This search seeks the pressure for which the minimum direct gap of Mg2SiO4 (spinel) equals 5.071 eV within 0.020 eV. All runs are PBEsol calculations in VASP. Only the settings 0, 2.5, 5 and 7.5 GPa are available for calculation.

Starting at 0 GPa, the result is 4.934 eV. At the starting setting, which lies at one end of the range, the value came out too low. All remaining candidates lie on one side of this setting. Of these, 2.5 GPa was run next. Its result is 5.072 eV. This result matches the target of 5.071 eV within the tolerance. The search ends here, after two runs.